## A search by estimated Vickers hardness among crystals that contain gallium

This search goes through 10 crystals that contain gallium to find an estimated Vickers hardness of 5.0 GPa, within 0.2 GPa. We calculate the estimated Vickers hardness with PET-OMAD-S in UPET for one crystal at a time.

For each candidate, the mean nearest-neighbour distance is already known from earlier calculations:

```
candidate	mean nearest-neighbour distance (Å)
Ga4B3P7 (Cm)	2.095
Ga4AsPN2 (P-42m)	2.115
Al3Ga2Sb4As (Cm)	2.579
GaIn3As2P2 (R3m)	2.509
Ga6AsP5 (Cm)	2.359
Al2GaIn3As3P3 (Cm)	2.471
GaAlSb2 (P-4m2)	2.653
GaInAsP (Pmm2)	2.450
AlGa2In2Sb5 (C222_1)	2.693
Ga6SbAs2P3 (C2)	2.406
```

To choose among the candidates, the search uses what earlier results show for crystals that contain gallium, namely that a larger mean nearest-neighbour distance mostly comes with a lower estimated Vickers hardness.

Starting with GaAlSb2, we find an estimated Vickers hardness of 4.2 GPa. Since the value is too low, we choose Al3Ga2Sb4As, with a smaller mean nearest-neighbour distance of 2.579 Å. The calculation gives 4.4 GPa. From a straight line through the last two results, the target corresponds to a mean nearest-neighbour distance of about 2.357 Å. Of the crystals left, Ga6AsP5 (2.359 Å) fits best and returns 6.6 GPa. Joining the last two results by a straight line, we expect the target at a mean nearest-neighbour distance of about 2.519 Å. GaIn3As2P2, at 2.509 Å, lies nearest and gives 4.3 GPa. The last two points, on a straight line, place the target near a mean nearest-neighbour distance of 2.463 Å. We choose Al2GaIn3As3P3, whose mean nearest-neighbour distance of 2.471 Å comes closest, and obtain 4.9 GPa. So the search ends here, with the crystal it looks for.